The aim was to identify which of 13 crystals that contain vanadium had a formation energy of -0.4865 eV/atom within 0.1000 eV/atom. Candidates were calculated one after the other with PBE in SIESTA 5.4.2. The volume per atom of each candidate, known from earlier calculations, is listed below.

| candidate | volume per atom (Å³) |
|---|---|
| ZrVZn (Imma) | 16.78 |
| YVCoCu (Amm2) | 17.07 |
| HfVO4 (P2_1/c) | 11.36 |
| Hf2VWSi4 (Pmmm) | 15.72 |
| Li3VNi3O8 (R-3m) | 9.44 |
| Ta2VSi6 (C222) | 14.15 |
| Ba2VBiO6 (I4/m) | 15.27 |
| V4Zn5 (I4/mmm) | 13.75 |
| ZrVC2 (P4/mmm) | 11.19 |
| TaNb2V3N6 (P-6) | 10.65 |
| VWC2 (P3m1) | 12.19 |
| VMoS5 (I4mm) | 30.53 |
| TaV (P-3m1) | 16.47 |

The selection relied on a trend observed earlier for crystals that contain vanadium: where the volume per atom was larger, the formation energy was mostly higher as well.

The first candidate was HfVO4, with a calculated formation energy of -2.9162 eV/atom. The result fell short of the target, so a candidate with a larger volume per atom was calculated next. For VMoS5, with 30.53 Å³, the result was -0.3001 eV/atom. As the result was too high, YVCoCu followed, with a smaller volume per atom of 17.07 Å³. It gave 0.1140 eV/atom. Contrary to the guiding tendency, the result for YVCoCu moved away from the target. Factors other than the volume per atom evidently played a role, and the search continued. Since the value exceeded the target, the next candidate was chosen with a smaller volume per atom. The calculation for Ta2VSi6 (14.15 Å³) yielded -0.4665 eV/atom. This value fell within the tolerance, so the crystal was accepted and the search was concluded.